Target: an elastic constant C11 of 198 GPa, with a tolerance of 9 GPa. Candidates: 10 crystals of three elements. Each is calculated in turn with PET-MAD-S 1.6 in UPET 0.3.1. For each candidate, the mean nearest-neighbour distance from earlier calculations is listed here.

```
candidate  structure  mean nearest-neighbour distance (Å)
TaCu3S4        I-42m                                2.293
MgSn2Bi2        R-3m                                3.065
ZnCdCl4          I-4                                2.308
TiWGe2          P4mm                                2.665
Ti2AlCu         P3m1                                2.670
Y4Sb2Te3       P-43m                                3.020
Ba3NiO4       I4/mmm                                2.212
AlGaBi2        P-4m2                                2.755
B5P2N3           R3m                                1.648
CdSiAs2          R3m                                2.406
```

We choose candidates with one rule in mind: in earlier results for crystals of three elements, those with a larger mean nearest-neighbour distance mostly had a lower elastic constant C11.

The calculation for Y4Sb2Te3, our first candidate, gives an elastic constant C11 of 27 GPa.

Because the result is too low, CdSiAs2 is calculated next. Its mean nearest-neighbour distance of 2.406 Å is smaller, and it yields 85 GPa.

The result is below the target, which points to a crystal with a smaller mean nearest-neighbour distance. For Ba3NiO4, with a mean nearest-neighbour distance of 2.212 Å, the value obtained is 197 GPa.

This is the crystal we were looking for, so the search ends here.